Which of the 9 crystals of space group Fm-3m has a maximum zone-centre phonon frequency without LO shift of 288.32 cm⁻¹, within 20.00 cm⁻¹? We calculate the maximum zone-centre phonon frequency without LO shift of one candidate after another with PET-OMAD-S in UPET 0.3.1. The mean atomic mass is already known for every candidate and is listed below:

```
candidate   mean atomic mass (u)
SbF3                       44.69
Ba2YBiO6                   66.85
Cs2PdBr6                   94.63
Cs2PdCl6                   64.99
Cs2TeCl6                   67.35
K2TaPO6                    38.61
Cs2PdF6                    54.03
BaCaTi2O6                  36.91
Cs2AgSbCl6                 70.81
```

Since earlier results for crystals of space group Fm-3m show that a higher mean atomic mass mostly comes with a lower maximum zone-centre phonon frequency without LO shift, we choose the next candidate with this in mind.

Cs2AgSbCl6 is calculated first, and its maximum zone-centre phonon frequency without LO shift is 267.51 cm⁻¹. That is too low, so the next candidate should have a lower mean atomic mass: Cs2TeCl6, with 67.35 u, which gives 278.94 cm⁻¹. The search is thus finished after two runs, since this crystal is the one we set out to find.